Matching a set band gap among crystals that contain gallium

Using PBEsol in GPAW, candidates from 11 crystals that contain gallium are calculated one after another until one has a band gap of 1.297 eV, within 0.100 eV. All crystal structures had first been relaxed with LDA. Each candidate's mean atomic mass is known beforehand, as listed below.

```
candidate           mean atomic mass (u)
AlGa2InSb4 (Ima2)                  96.04
Y2ScAlGaIn3N8 (Cm)                 48.50
GaInSb2 (P3m1)                    107.02
Ga2InP3 (Imm2)                     57.86
GaAlN2 (R3m)                       31.18
GaInSbAs (P3m1)                    95.31
GaAlAs2 (P3m1)                     61.64
Lu2ScGaO6 (P-6m2)                  56.06
GaAlAs2 (Cm)                       61.64
Ga2InSb3 (Imm2)                   103.26
RbGaCuP2 (P-4m2)                   56.14
```

Among crystals that contain gallium, a higher mean atomic mass has mostly gone with a smaller band gap in earlier results, and the choice follows this. Calculated first, GaAlAs2 (Cm) has a band gap of 1.111 eV. Below the target. A lower mean atomic mass is tried with Ga2InP3 (57.86 u), which gives 1.374 eV. This is the crystal that was sought, and the search ends.